We look for the pressure that brings the band gap of ScTa2AlO8 (P2) to 3.64 eV. A deviation of 0.01 eV is allowed. The method is LDA, in SIESTA. The available settings are 0, 4, 8 and 12 GPa, and no others.

At 0 GPa, the first run gives 3.56 eV.

The first value was too low, and it came from an end setting. Only one direction is open. The next run uses 8 GPa and gives 3.73 eV.

From the last two runs, a straight line puts the target at about 3.8 GPa. The nearest setting is 4 GPa. There we get 3.64 eV.

That is close enough. The search took three runs.

The runs are collected in the following table, in the order they were made.

| pressure (GPa) | band gap (eV) |
|---|---|
| 0 | 3.56 |
| 8 | 3.73 |
| 4 | 3.64 |